# Search over biaxial strain in the (0001) plane for a target volume per atom in VPt4Ge (P-6m2)

The objective was a volume per atom of 14.527 Å³ (tolerance 0.040 Å³) for VPt4Ge (P-6m2), adjusted through the biaxial strain in the (0001) plane. Runs were done in VASP with AM05. Runs were restricted to -2.4, -1.2, 0, +1.2 and +2.4 %.

The starting point was 0 %. The result was 14.717 Å³.

Because stretching a crystal usually gives it more volume, and because the value so far was too high, the search continued with -1.2 %. This run gave 14.537 Å³. That value lay within the tolerance, and the search was closed.